## Matching a target effective electron mass within a set of crystals of four elements

Target: an effective electron mass of 0.60 mₑ, within 0.02 mₑ, among 13 crystals of four elements. Candidates are calculated one at a time with optB88-vdW in SIESTA 5.4.2.

Previously calculated band gaps of the candidates are as follows.

```json
[
  {"candidate": "MgCdHF3", "structure": "Cmcm", "band gap (eV)": 4.35},
  {"candidate": "Zn2InPN4", "structure": "I-4", "band gap (eV)": 1.44},
  {"candidate": "Ba2ZrTiO6", "structure": "Fm-3m", "band gap (eV)": 2.31},
  {"candidate": "CsYCdN2", "structure": "P222", "band gap (eV)": 0.37},
  {"candidate": "Mg4SiPbO8", "structure": "F-43m", "band gap (eV)": 1.41},
  {"candidate": "Mg2Cd2TeS3", "structure": "P3m1", "band gap (eV)": 0.34},
  {"candidate": "NaLi2Bi3S6", "structure": "C2/m", "band gap (eV)": 1.42},
  {"candidate": "Sc2GaInO6", "structure": "R3", "band gap (eV)": 2.95},
  {"candidate": "Cd2AsPSe6", "structure": "R3", "band gap (eV)": 0.83},
  {"candidate": "Li2ZnSnSe4", "structure": "I-4", "band gap (eV)": 1.31},
  {"candidate": "AlGaInP3", "structure": "P3m1", "band gap (eV)": 0.77},
  {"candidate": "Ba3HfTi2O9", "structure": "P-3m1", "band gap (eV)": 2.11},
  {"candidate": "AlGaIn2O6", "structure": "Cm", "band gap (eV)": 1.15}
]
```

Among crystals of four elements, a larger band gap mostly goes with a larger effective electron mass, according to earlier results. The search uses this. The search begins with AlGaInP3, which gives 0.11 mₑ. That is too low. Next comes a crystal with a larger band gap: Ba2ZrTiO6, at 2.31 eV. It gives 0.61 mₑ. This meets the target. Result: Ba2ZrTiO6, 0.61 mₑ, after two runs.